# Control of mean nearest-neighbour distance in TaNbMo2 (P2/m) by strain along [100] under uniaxial stress

This study identifies, by calculation, the strain along [100] under uniaxial stress required for the mean nearest-neighbour distance of TaNbMo2 (P2/m) to equal 2.7413 Å within 0.0008 Å. All runs use PBEsol as implemented in VASP 6.6.1. No settings other than 0, +1.2, +2.4 and +3.6 % were included in the calculations.

The search begins at +2.4 %, where the value is 2.7300 Å. With the result too low and only one point available, the trend cannot be inferred, so we also calculate at +3.6 %, obtaining 2.7254 Å. The last two runs, joined by a straight line, indicate a setting of about -0.5 %. The nearest available choice is 0 %, returning 2.7409 Å. Agreement with 2.7413 Å is thus achieved within the tolerance, concluding the search after three runs.

All calculations are summarised in the following table, in chronological order.

| strain (%) | mean nearest-neighbour distance (Å) |
|---|---|
| 2.4 | 2.7300 |
| 3.6 | 2.7254 |
| 0 | 2.7409 |